Selection of a crystal with a required effective hole mass from crystals that contain antimony

The aim is to identify, among 11 crystals that contain antimony, one whose effective hole mass equals 0.298 mₑ within 0.020 mₑ. Each candidate is calculated separately in CP2K using LDA.

The table below shows the band gap of each candidate, as obtained in earlier calculations.

<table>
<tr><th>candidate</th><th>structure</th><th>band gap (eV)</th></tr>
<tr><td>Al4Sb3As</td><td>R3m</td><td>0.52</td></tr>
<tr><td>B4SbAsP2</td><td>Cm</td><td>0.63</td></tr>
<tr><td>Al4SbAs2P</td><td>P-42m</td><td>0.63</td></tr>
<tr><td>AlGa3SbP3</td><td>Pmm2</td><td>0.67</td></tr>
<tr><td>Al2GaSb2As</td><td>Cm</td><td>0.80</td></tr>
<tr><td>Al2Ga4SbAs2P3</td><td>Cm</td><td>0.65</td></tr>
<tr><td>ScPb2SbO6</td><td>Imm2</td><td>2.66</td></tr>
<tr><td>Al2GaInSb4</td><td>Pmm2</td><td>0.48</td></tr>
<tr><td>Sb2O3</td><td>Fd-3m</td><td>2.88</td></tr>
<tr><td>AlGa2SbAs2</td><td>Cm</td><td>0.61</td></tr>
<tr><td>B4SbP3</td><td>P-43m</td><td>0.95</td></tr>
</table>

In earlier results for crystals that contain antimony, those with a larger band gap have, for the most part, a larger effective hole mass. The selection of candidates takes this into account.

For the first candidate, B4SbAsP2, the calculation yields 0.268 mₑ.

With the value too low, AlGa3SbP3 is chosen next for its larger band gap of 0.67 eV. The calculation returns 0.192 mₑ.

With AlGa3SbP3, the value departs from the target rather than approaching it, so the band gap cannot be the sole guide. The search is continued. With the value too low, Al2GaSb2As is chosen next for its larger band gap of 0.80 eV. The calculation returns 0.152 mₑ.

The calculation for Al2GaSb2As does not follow the rule of thumb, as the result moves away from the target. Other factors besides the band gap therefore play a part, and further candidates are examined. With the value too low, B4SbP3 is chosen next for its larger band gap of 0.95 eV. The calculation returns 0.294 mₑ.

This is close enough to the target of 0.298 mₑ, and the search concludes with this crystal after four runs.